At what pressure does the density of Ti3GeC2 (P6_3/mmc) reach 5.404 g/cm³, within 0.006 g/cm³? Calculations with r2SCAN in VASP answer this. The available settings are 0, 1.5, 3 and 4.5 GPa. No others can be computed.

A first calculation at 4.5 GPa gives 5.530 g/cm³. So far the result is too high. We know that pressure raises the density. That points to 1.5 GPa, which gives 5.448 g/cm³. A linear estimate from the last two points gives about -0.1 GPa. We run the closest available setting, 0 GPa, and get 5.405 g/cm³. Close enough to the target of 5.404 g/cm³. The search ends after three runs.